## Finding the strain along [1-100] under uniaxial stress at which TiSiC2 (P3m1) reaches a target band gap

The band gap of TiSiC2 (P3m1) depends on the strain along [1-100] under uniaxial stress. Using PBE in GPAW, we search for the setting that brings it to 1.08 eV, within 0.01 eV. Runs are available at 0, +1.5, +3 and +4.5 % and at no other settings.

The first run, at 0 %, gives 1.14 eV.

An initial value above the target, obtained at the limit of the range, left settings on only one side to try. Next was +1.5 %: 1.08 eV. Since this is within the tolerance, the search is complete.